Among 8 crystals of space group I-42d, one is sought whose minimum direct gap lies within 0.06 eV of 2.21 eV. Each candidate is calculated in turn with WC in GPAW 26.7.0. Known mean atomic mass of the candidates:

<table>
<tr><th>candidate</th><th>mean atomic mass (u)</th></tr>
<tr><td>GaAgSe2</td><td>83.9</td></tr>
<tr><td>LiAlSe2</td><td>48.0</td></tr>
<tr><td>ZnSiP2</td><td>38.9</td></tr>
<tr><td>AlAgS2</td><td>49.7</td></tr>
<tr><td>ZnGeP2</td><td>50.0</td></tr>
<tr><td>AlAgSe2</td><td>73.2</td></tr>
<tr><td>ZnSnP2</td><td>61.5</td></tr>
<tr><td>Al2CO</td><td>20.5</td></tr>
</table>

Within crystals of space group I-42d, the mean atomic mass and the minimum direct gap have so far tended to move in opposite directions, those with a higher mean atomic mass mostly having a smaller minimum direct gap. This informs the selection. GaAgSe2 is calculated first, giving a minimum direct gap of 0.16 eV. Below target. Next: ZnSiP2, lower mean atomic mass (38.9 u). Result: 1.17 eV. This is too low, so a crystal with a lower mean atomic mass is taken next: Al2CO, with 20.5 u. It gives 2.21 eV. The crystal sought has thus been found, and the search is complete.